PBEsol calculations in VASP, done one candidate at a time, are used to find which of 10 crystals of space group P-3m1 has a mean nearest-neighbour distance within 0.020 Å of 2.478 Å.

The mean atomic mass of each candidate is already known and is listed below.

```
candidate    mean atomic mass (u)
ZrMo3N4                     54.39
Hf2As2S                    107.78
InCu2Au                    109.72
ZnBe2N2                     22.28
CoCu                        61.24
PdPtSn2                    134.73
Rb4TiPtBr12                 85.76
Hf2P2S                      90.20
Zr6C5N                      51.78
CoRu                        80.00
```

Earlier results for crystals of space group P-3m1 show that those with a higher mean atomic mass mostly have a larger mean nearest-neighbour distance, and we use this to guide the choice.

1. First, ZrMo3N4 is calculated, with a result of 2.171 Å.
2. This is too low, so we move to a crystal with a higher mean atomic mass: Hf2P2S, with 90.20 u. It gives 2.570 Å.
3. We next take CoRu, whose mean atomic mass of 80.00 u is closest to the linear estimate of 81.94 u from the last two results. It gives 2.474 Å.

This crystal meets the target within the tolerance, and no further candidates need to be checked.